Using PBEsol in the unnamed code, we look for the biaxial strain in the (11-20) plane that brings the Fermi velocity of LiTiS2 (P-3m1) to 3.88 ×10⁵ m/s, within 0.01 ×10⁵ m/s. The answer has to come from a fixed set of settings, because runs are possible only at -0.8, 0, +0.8 and +1.6 %.

Our first setting is 0 %. It gives 3.92 ×10⁵ m/s. Too high. With only one run we lack a direction, so we calculate at +1.6 % and find 3.84 ×10⁵ m/s. The last two runs, joined by a straight line, put the target at about +0.80 %. We take +0.8 % as the nearest setting and find 3.88 ×10⁵ m/s. We are now within the tolerance, so no further run is needed. The search takes three runs in total.